The maximum atomic spin moment of NbVO4 (Cmmm) is calculated at several values of biaxial strain in the (001) plane with PBEsol in VASP, until it reaches 1.50 μB to within 0.01 μB. Results can only be obtained for -1.6, -0.8, 0, +0.8 and +1.6 %.

The first run, at 0 %, gives 1.48 μB.

The value is below the target. One run alone does not indicate the direction, so a second is made at +0.8 %, giving 1.46 μB.

On a linear estimate from the two latest runs, the target lies near -0.80 %. The nearest setting is -0.8 %, giving 1.50 μB.

That is close enough to the target of 1.50 μB, and the search stops after three runs.

For reference, the runs are summarised here in the sequence in which they were made.

```
strain (%),max. spin moment of an atom (μB)
0,1.48
0.8,1.46
-0.8,1.50
```